Objective: one of 15 crystals that contain tungsten with a maximum zone-centre phonon frequency without LO shift of 752.09 cm⁻¹, to within 30.00 cm⁻¹. Method: PBEsol in SIESTA, one candidate per run.

From earlier calculations, the candidates have the following mean nearest-neighbour distances:

\begin{tabular}{lr}
\hline
candidate & mean nearest-neighbour distance (Å) \\
\hline
SrWO3 (cubic perovskite) & 2.15 \\
WMo (Cmmm) & 2.73 \\
WMoO6 (P4mm) & 1.82 \\
WC (P6\_3mc) & 2.00 \\
Al3W (I4/mmm) & 2.70 \\
WB2 (P6/mmm) & 1.97 \\
CdWN2 (P6\_3/mmc) & 2.20 \\
NiW2 (I4/mmm) & 2.64 \\
WO3 (ReO3 type) & 1.90 \\
Ti3WO8 (P2/m) & 1.94 \\
NbW (Cmmm) & 2.78 \\
WSe3 (P4/mbm) & 2.31 \\
CuW (P4/nmm) & 2.57 \\
ReW3 (Immm) & 2.71 \\
WMo (CsCl type) & 2.73 \\
\hline
\end{tabular}

For crystals that contain tungsten, a lower maximum zone-centre phonon frequency without LO shift is mostly found together with a larger mean nearest-neighbour distance, according to earlier results. Candidates are chosen accordingly.

The first calculation, for NbW, yields 235.34 cm⁻¹.

The value falls short of the target. SrWO3, whose mean nearest-neighbour distance is smaller at 2.15 Å, is calculated next. It gives 686.63 cm⁻¹.

From a linear fit to the last two results, the target corresponds to a mean nearest-neighbour distance near 2.06 Å. WC, at 2.00 Å, is calculated next: 740.20 cm⁻¹.

This crystal is therefore identified as the one sought, and no further candidates are examined.